The search covers 11 crystals that contain tantalum. Target: a density of states near the Fermi level of 0.547 states/eV per atom, within 0.010 states/eV per atom. Each candidate is calculated in turn, with MS-B86bl in VASP 6.6.1. Earlier calculations give the mean nearest-neighbour distance of each candidate:

| candidate | structure | mean nearest-neighbour distance (Å) |
|---|---|---|
| TaNiGe | P6_3mc | 2.463 |
| Ta3Cu4 | I4/mmm | 2.594 |
| ZrTaCo4Si4 | Cmmm | 2.335 |
| HfTaAl4 | F-43m | 2.740 |
| TaAlCoPt | P4mm | 2.538 |
| TaW | Fd-3m | 2.782 |
| HfTaVC3 | Imm2 | 2.185 |
| Ti2TaMo3 | P4/mmm | 2.746 |
| TaAlCoIr | P4mm | 2.551 |
| TaW2Mo3 | P4/mmm | 2.736 |
| TaGe | Cmcm | 2.593 |

For crystals that contain tantalum, mean nearest-neighbour distance and density of states near the Fermi level tend to rise together. Earlier results show a larger mean nearest-neighbour distance mostly paired with a higher density of states near the Fermi level. This steers the choice.

ZrTaCo4Si4 is calculated first. It gives 0.400 states/eV per atom.

The result is too low. Next is TaNiGe, with a larger mean nearest-neighbour distance (2.463 Å). It gives 0.466 states/eV per atom.

A straight line through the last two results puts the target at a mean nearest-neighbour distance of about 2.620 Å. Of the remaining candidates, Ta3Cu4 comes nearest, at 2.594 Å. It gives 0.708 states/eV per atom.

By a linear estimate, the target lies near a mean nearest-neighbour distance of 2.507 Å. The next candidate is TaAlCoPt (2.538 Å), the closest left. It gives 0.480 states/eV per atom.

The linear estimate calls for a mean nearest-neighbour distance near 2.554 Å. The closest remaining candidate is TaAlCoIr, with 2.551 Å. The result is 0.572 states/eV per atom.

The target of 0.547 states/eV per atom was not reached. The results point to a mean nearest-neighbour distance between 2.538 Å and 2.551 Å for the wanted crystal. This follows from the rule that guided the search. No untried candidate has a mean nearest-neighbour distance in that window. The best result was 0.572 states/eV per atom, for TaAlCoIr.